Aim: find the biaxial strain in the (110) plane at which In2Ge2O7 (Fd-3m) has a band gap of 1.012 eV, within 0.009 eV. Method: PBE, run in the unnamed code. Calculations are limited to -1, -0.5, 0, +0.5 and +1 %.

First run at 0 %: the result is 1.072 eV. That is too high, and one run does not show which way to go. A second run at -1 % gives 1.153 eV. That moved away from the target, so the search turns back to +0.5 %. It gives 1.018 eV. That meets the target of 1.012 eV within the tolerance, so no further runs are needed.

Summary of every run, earliest first.

```
strain (%)  band gap (eV)
0                   1.072
-1                  1.153
0.5                 1.018
```